# Adjusting the biaxial strain in its plane to reach a target band gap in WMoTe4 (single layer)

At which biaxial strain in its plane does the band gap of WMoTe4 (single layer) reach 1.16 eV? We allow a tolerance of 0.01 eV and find the answer with r2SCAN calculations in GPAW. Before these calculations, the crystal structures had been relaxed with PBEsol. To answer this, we work with a short list of settings: 0, +0.5, +1 and +2 %. No other settings can be used for the runs.

We begin at +2 %. This first run gives 1.08 eV.
With +0.5 %, the next run gives 1.21 eV. We chose this setting because the first run, made at one end of the range, gave a value that was too low, which leaves only the settings on one side.
A linear estimate from the last two runs puts the target at about +1.08 %. The nearest setting we can use is +1 %, which gives 1.16 eV.
We have reached 1.16 eV within the tolerance, and the search ends here.